Which biaxial strain in the (001) plane brings ZnTe (zinc blende) to the desired band gap

I looked for the biaxial strain in the (001) plane at which ZnTe (zinc blende) has a band gap of 1.077 eV, allowing 0.006 eV either way, using PBE in VASP. The calculations can only be carried out at -1, 0, +1 and +2 %, so the answer is limited to these settings.

At +1 %, the first calculation gave 0.981 eV. This value is too low. As one run does not show which way to go, I tried 0 % next, which gave 1.073 eV. As this is within the tolerance, no further runs were needed. The search took two runs in total.